### Lattice parameter a of Zr3Si3N8 (R3) as a function of share of Zr replaced by Hf

We search for the share of Zr replaced by Hf that brings the lattice parameter a of Zr3Si3N8 (R3) to 9.134 Å. The tolerance is 0.003 Å. All runs use PBEsol in VASP. Calculations can be done for 0, 33.3, 66.7 and 100 % and for no other setting.

We start at 66.7 %. The result is 9.161 Å. Too high so far. To find the direction, we try 33.3 %. The result is 9.171 Å. The value moved away from the target. So we turn around and run at 100 %. The result is 9.133 Å. This is within the tolerance of the target, 9.134 Å. The search ends here, after three runs.

All runs described above are listed here in order.

| share replaced (%) | a (Å) |
|---|---|
| 66.7 | 9.161 |
| 33.3 | 9.171 |
| 100 | 9.133 |